Task: find the biaxial strain in the (0001) plane that gives GaSe (R3m) a minimum direct gap of 1.1 eV, within 0.1 eV. The answer comes from LDA calculations done in GPAW 26.7.0. A run can be set up at -1.2, 0, +1.2 and +2.4 %, but not at any other setting.

The first run, at 0 %, gives 0.7 eV. The result is too low, but a single run does not show the direction. The next run, at −1.2 %, gives 1.1 eV. This result is close enough to the target, so no further run is needed.